**Search over the pressure for a target lattice parameter a in MgAl2SnO6 (R32)**

The target is a lattice parameter a of 5.0648 Å ± 0.0040 Å for MgAl2SnO6 (R32). The pressure is varied and each setting is evaluated with r2SCAN in VASP. Calculations are available only at the following settings: 0, 4, 8 and 12 GPa.

Starting at 0 GPa, the calculation returns 5.0878 Å.

The result so far is too high. Given that pressure usually shortens the lattice parameters, 4 GPa is chosen next and yields 5.0621 Å. With 5.0621 Å at 4 GPa, the search ends after two runs.